Matching a desired electron affinity across films that contain tellurium

Which of 15 films that contain tellurium has an electron affinity of 3.751 eV, within 0.040 eV? The electron affinity is determined for one candidate at a time with Quantum ESPRESSO 7.5 using PBEsol.

For each of the candidates, the band gap has already been calculated in earlier work, and these values are collected in the table below.

```
candidate	crystal structure	film	band gap (eV)
InTe(110)	C2/m	12.4 Å	0.196
CdTe(110)	zinc blende	18.4 Å	1.085
Mg3Te2S(110)	–	12 Å, S at the surface	0.587
MgZn2CdTe4(010)	Cm	11.0 Å	1.719
GeSnTeS(11-20)	R3m	6.2 Å	0.339
Sb4Te5Se(010)	C2/m	8.5 Å	0.590
MgZnCdTe3(10-10)	P6_3mc	11.6 Å	1.552
HgCdTe2(11-20)	R3m	6.9 Å	1.018
CdHg4Te5(100)	I-4m2	9.2 Å	0.681
Hg4TeSeS2(010)	Cm	6.5 Å	0.751
Hg2TeSe(11-20)	R3m	9.0 Å	0.530
Sb4Te3Se3(110)	P-1	7.0 Å	0.659
MnCdTe2(11-20)	P3m1	9.0 Å	0.469
Pb4TeSe3(100)	C2/m	21.4 Å	0.483
Zn5Te3Se2(11-20)	R3m	8.4 Å	1.744
```

Earlier results for films that contain tellurium show that those with a larger band gap mostly have a smaller electron affinity, and this trend guided the choice of candidates. The search starts with MnCdTe2(11-20), for which the calculation gives 4.337 eV. Because the last value is too high, CdTe(110) is chosen next for its larger band gap of 1.085 eV, yielding 4.123 eV. Too high a result leads next to MgZnCdTe3(10-10), whose band gap of 1.552 eV is larger, and the calculation gives 3.769 eV. This value matches the target of 3.751 eV within the tolerance, so this crystal is the one sought.